Which of 12 sheets that contain tin has a minimum direct gap of 1.71 eV, within 0.10 eV? The minimum direct gap is calculated with LDA in SIESTA, one candidate at a time.

For each candidate, the table lists the mean nearest-neighbour distance obtained in earlier calculations.

| candidate | form | mean nearest-neighbour distance (Å) |
|---|---|---|
| CdSnO2 | single layer | 2.1805 |
| PtSnS4 | 3 layers | 2.4150 |
| PtSn2S6 | single layer | 2.4606 |
| ZnSnO2 | single layer | 2.0373 |
| SnBrN | single layer | 2.3322 |
| Sn3PbO4 | 2 layers | 2.2178 |
| ZnSnBr6 | single layer | 2.5929 |
| TiSnSe4 | single layer | 2.5797 |
| SnSe2 | single layer | 2.7164 |
| TiSn2S6 | single layer | 2.4873 |
| PtSnSe2S2 | 2 layers | 2.4625 |
| HfSnO3 | 2 layers | 2.0801 |

For sheets that contain tin, earlier results suggest that a larger mean nearest-neighbour distance usually comes with a smaller minimum direct gap, so the choice follows that trend.

1. For SnSe2, chosen first, the result is 1.11 eV.
2. A candidate with a smaller mean nearest-neighbour distance should bring the value up. The next one is TiSnSe4, whose mean nearest-neighbour distance is 2.5797 Å, and it gives 0.35 eV.
3. The result for TiSnSe4 does not follow the rule of thumb, since it is further from the target. The mean nearest-neighbour distance is only part of the picture, and the search goes on. Since the value falls short of the target, we turn to a crystal with a smaller mean nearest-neighbour distance, SnBrN (2.3322 Å). Its result is 1.44 eV.
4. From a linear estimate, the target corresponds to a mean nearest-neighbour distance of roughly 2.2709 Å. We therefore calculate Sn3PbO4, whose mean nearest-neighbour distance of 2.2178 Å is nearest to this, and obtain 1.72 eV.

This crystal is the one sought, and the search ends.